We look for a crystal among 12 crystals of space group I4mm with a bulk modulus of 71.7 GPa, to within 9.0 GPa. Each candidate is calculated separately, using MACE-MPA-0 in MACE.

Earlier calculations have already provided the volume per atom of these candidates. They are listed here.

```
candidate    volume per atom (Å³)
Pd4SiGe3                     15.5
La3PrCl4O4                   19.4
Ni4SiGe3                     12.8
Ca4BiPO                      25.1
BaSrIrO4                     15.1
ZrHfMoN3                     11.5
Ba3ZrHfO7                    16.5
Pt4SiGe3                     15.8
HfTiVN3                      10.2
HfTa2Nb2N5                   11.2
BaSrRuO4                     15.0
Ta2VWSi6Ge2                  14.3
```

To choose the next candidate, the workflow relies on earlier results for crystals of space group I4mm: in these, a larger volume per atom mostly comes with a lower bulk modulus. The search begins with HfTa2Nb2N5, whose bulk modulus is 334.9 GPa. The target lies below this result, so the search continues with Ca4BiPO, which has a larger volume per atom of 25.1 Å³. It yields 46.4 GPa. Too low, so we choose a smaller volume per atom. The next candidate is La3PrCl4O4 (19.4 Å³), which gives 70.5 GPa. This crystal therefore meets the target of 71.7 GPa, and the search is complete after three runs.